### Finding the biaxial strain in the (001) plane at which TiTa2Nb2N5 (C2/m) reaches a target density

The aim of this numerical experiment is to find the biaxial strain in the (001) plane at which the density of TiTa2Nb2N5 (C2/m) reaches 10.385 g/cm³, within 0.010 g/cm³, using SevenNet-l3i5 calculations in SevenNet 0.13.0. Within the present set of calculations, the setting can take only the values -1, -0.5, 0, +0.5 and +1 %, and values in between are not accessible.

We begin at +1 %, where the calculation yields 10.247 g/cm³. As the current result is too low and stretching a crystal usually lowers its density, the search continues on the side this indicates, with 0 %. That run gives 10.339 g/cm³. A linear estimate based on the two latest runs puts the target near −0.50 %. Running at −0.5 %, the nearest available setting, we obtain 10.387 g/cm³. This lies within the tolerance around the target of 10.385 g/cm³, so the search ends here after three runs.